**AlGaB3N5 (R3m): adjusting biaxial strain in the (11-20) plane to reach a given volume per atom**

At what biaxial strain in the (11-20) plane does AlGaB3N5 (R3m) have a volume per atom of 7.710 Å³, to within 0.020 Å³? I find out with calculations in VASP, using PBEsol. Calculations can be done at -1.5, -0.75, 0, +0.75 and +1.5 % and at no other settings.

A first calculation at 0 % yields 7.827 Å³. With the value too high at this point, I use the fact that stretching a crystal usually gives it more volume. Accordingly I run -0.75 % next, which gives 7.743 Å³. The last step went the right way but not far enough, so I go on to -1.5 %. It gives 7.660 Å³. The target of 7.710 Å³ lies between the results for -1.5 % and -0.75 %, which are neighbouring settings, but neither result is within the tolerance. The closest is -0.75 %, with 7.743 Å³. A straight line between the two results reaches the target at about -1.05 %.